Question: at which biaxial strain in the (001) plane does the mean nearest-neighbour distance of AlGaIn2N4 (Pc) reach 2.0073 Å, within 0.0020 Å? Answered by calculations with PBE in CP2K 2026.2. Given: calculations can be carried out at -1.6, -0.8, 0, +0.8 and +1.6 % and at no intermediate or further setting.

At 0 %, the first run gives 1.9980 Å.
It is known that stretching a crystal usually moves its atoms apart. With the value too low, the search moves to +0.8 %, which gives 2.0059 Å.
The result lies within the tolerance around the target 2.0073 Å. The search stops after two runs.